This search looks for a crystal among 13 crystals that contain selenium whose minimum direct gap comes to 3.3 eV, to within 0.1 eV. Each is calculated in turn with PBEsol in VASP.

Mean atomic mass is already known for all candidates:

| candidate | mean atomic mass (u) |
|---|---|
| BeSnSeS (P3m1) | 59.7 |
| Pb2SeSO6 (Pm) | 62.1 |
| LiAgP2Se6 (C2) | 65.1 |
| Li6SeS2 (I4/mmm) | 20.5 |
| AlGaCu2Te2Se2 (C2) | 79.6 |
| Ag3AsSe3 (R3c) | 90.8 |
| CdSe (P4_2/mnm) | 95.7 |
| Hg3Pb2Se5 (I-4m2) | 141.1 |
| Zn3SeS2 (P31m) | 56.5 |
| Zn2Hg2SeS3 (P3m1) | 88.4 |
| BaSeO3 (P2_1/m) | 52.9 |
| Cd5Te2Se2S (Imm2) | 100.7 |
| K2Se3 (Pnma) | 63.0 |

The choice follows a trend seen before in crystals that contain selenium. A higher mean atomic mass there mostly means a smaller minimum direct gap. First candidate: K2Se3. Minimum direct gap: 0.9 eV. This lies below the target. A crystal with a lower mean atomic mass is tried next: Li6SeS2, at 20.5 u. The result is 3.3 eV. The result is close enough to 3.3 eV, so this crystal is the one. Search finished.